## Finding the biaxial strain in the (001) plane that gives PtS (P4_2/mmc) a target band gap

For PtS (P4_2/mmc), the goal is a band gap of 0.380 eV within 0.010 eV, and PBEsol calculations in FLEUR are used to find the biaxial strain in the (001) plane that achieves it. All structures had previously been relaxed with r2SCAN, a different method from the one used for the properties. Runs were possible at -4.5, -3, -1.5 and 0 % and at no other settings, which limits the question to these points.

The search opens with a run at 0 %, which gives 0.421 eV. With the first run at a limit of the range and its value too high, the search could move in one direction only. It turned next to -3 %, and the result was 0.313 eV. From the last two runs, a linear estimate puts the target at roughly -1.1 %. At -1.5 %, the closest setting available, the result is 0.379 eV. The value is therefore acceptable, and the search concludes after three runs in total.